Task: search 11 crystals that contain aluminium for a minimum direct gap of 2.8 eV within 0.1 eV, running PBEsol in Quantum ESPRESSO for one candidate at a time. For each candidate, the mean atomic mass is given:

| candidate | structure | mean atomic mass (u) |
|---|---|---|
| ScAlIn2As4 | P3m1 | 75 |
| YScAlN3 | Imm2 | 34 |
| Al3AsP2 | I-4m2 | 36 |
| AlGa2In2P5 | Imm2 | 55 |
| InAlN2 | Pca2_1 | 42 |
| GaAlN2 | Pmn2_1 | 31 |
| Mg2Al3GaO8 | Cm | 23 |
| La2YAlO6 | P4/mmm | 49 |
| Sc2AlGaN4 | Imm2 | 30 |
| Mg3Al2N4 | C2/c | 20 |
| YAlIn2N4 | I-4 | 50 |

Earlier results for crystals that contain aluminium show mean atomic mass and minimum direct gap mostly moving in opposite directions: a higher mean atomic mass, a smaller minimum direct gap. The next candidate is chosen accordingly. First, Al3AsP2. Its minimum direct gap comes out as 1.7 eV. This is too low, so a crystal with a lower mean atomic mass comes next: Mg3Al2N4, with a mean atomic mass of 20 u. It gives 2.8 eV. This is the crystal sought, found after two runs.